The strain along [111] under uniaxial stress at which the transverse strain of TiW (CsCl type) reaches -0.5 %, within 0.1 %, is sought by calculations with SevenNet-0 in SevenNet. Runs are restricted to -2.4, -1.2, +1.2 and +2.4 %.

The initial calculation is performed at -1.2 % and yields 0.5 %. The value obtained so far is too high. Since a crystal that is stretched in one direction usually shrinks across it, +2.4 % was run next, and -0.9 % was obtained. A straight-line estimate through the last two points gives about +1.4 %. The nearest available setting is +1.2 %, and it yields -0.5 %. The tolerance is met, and the search is concluded after three runs.